We want to know at which biaxial strain in its plane the effective hole mass of In2TeSe (single layer) comes to 0.65 mₑ, allowing 0.01 mₑ either way. r2SCAN calculations in VASP will tell us. In this exercise, calculations are limited to -1, 0, +1 and +2 %.

Starting at 0 %, we obtain 0.77 mₑ.

The value lies above the target, and one run alone does not show the direction. So we also calculate at +2 % and get 0.65 mₑ.

This is within the tolerance, so the search ends here.